Finding a crystal with a wanted minimum optical phonon frequency among crystals of space group Imm2

We want to find, among 12 crystals of space group Imm2, one with a minimum optical phonon frequency of 37.79 cm⁻¹ give or take 3.00 cm⁻¹. Each candidate is calculated in turn using CP2K with LDA. Earlier calculations give the bulk modulus of all candidates, collected in the following table.

```
candidate,bulk modulus (GPa)
AlGa2SbP2,75.54
Al4GaP5,89.01
GaB2P3,137.12
Si2Ge2PbC,91.88
Al3SbAs2,67.34
Si2Ge2SnC,99.63
ZnCd2Te3,48.20
Si3GeSn2,71.11
In3Sb2P,52.87
Al3Sb2As,61.45
In3AsP2,66.92
In3As2P,63.06
```

Previous results for crystals of space group Imm2 show minimum optical phonon frequency mostly increasing with bulk modulus, so the candidates are chosen with that in mind.

1. To begin, we calculate In3AsP2 and obtain 57.12 cm⁻¹.
2. That is too high, so we move to a crystal with a lower bulk modulus: In3Sb2P, at 52.87 GPa. It gives 41.27 cm⁻¹.
3. From the last two results, a linear estimate gives a bulk modulus of about 49.79 GPa. ZnCd2Te3, at 48.20 GPa, is the closest remaining candidate, and the calculation gives 37.38 cm⁻¹.

This crystal meets the target within the tolerance. The search took three runs in total.